This section describes a search for the thickness of a film with (010) faces that brings the surface energy of Bi2O3 (P2_1/c) to 0.523 J/m², within a tolerance of 0.001 J/m². All runs used PBEsol in SIESTA. The setting can take only the values 4, 8.1, 12.1 and 16.2 Å, and no other values were available for the calculations.

Starting at 8.1 Å, we obtain 0.511 J/m².

The value is below the target. Since one run alone cannot tell us which way to go, we tried 4 Å next and obtained 0.431 J/m².

The change was in the wrong direction, so we tried 12.1 Å, on the opposite side. This gives 0.521 J/m².

The last step helped but was not large enough. A run further on, at 16.2 Å, gives 0.523 J/m².

This is within the tolerance, so the search is complete.